Search for the pressure that sets the band gap of Mg3CdO4 (Pm-3m)

This section searches for the pressure that gives Mg3CdO4 (Pm-3m) a band gap of 2.930 eV, with a tolerance of 0.005 eV. All runs use TASK, as implemented in GPAW. Before these calculations, all structures had been relaxed with PBEsol. The available settings are limited to 0, 1.5, 3, 4.5 and 6 GPa.

The first run, at 0 GPa, gives 2.874 eV. With the extreme setting already giving too low a value, only settings in one direction are left to test. Next is 3 GPa, with a result of 2.927 eV. This meets the target of 2.930 eV within the tolerance, and no further runs are needed.